The aim here is to find the share of C replaced by N that gives TiC (rock salt) an entropy at 298 K of 15.19 J/(K·mol of atoms), within 0.10 J/(K·mol of atoms). I ran the calculations with PET-OMAD-S in UPET. Runs can be done at 0, 25, 50, 75 and 100 % and at no other setting.

The search began at 0 %, with a result of 12.98 J/(K·mol of atoms). The first run, made at the limit of the available settings, produced a value that was too low. All remaining candidates therefore lay on one side of it, and of these I took 25 %, which gave 13.00 J/(K·mol of atoms). That moved toward the target without reaching it. I continued to 50 % and got 13.19 J/(K·mol of atoms). The last step went the right way but not far enough, so I went on to 100 %. It gave 15.14 J/(K·mol of atoms). Since this lies within the tolerance, no further runs were needed. The search took four runs in total.